Calculations with PBE in CP2K were used to find at which thickness of a film with (11-20) faces the surface energy of Ru (hcp) came to 3.45 J/m², within 0.01 J/m². Runs were possible only at 5.4, 6.8, 8.2 and 9.5 Å.

The first run, at 9.5 Å, gave 3.47 J/m². Because the first run had already used an extreme setting and its value was too high, the search could only move in one direction. The next run used 8.2 Å, which gave 3.45 J/m². That value was close enough to 3.45 J/m², and the search stopped there, having taken two runs.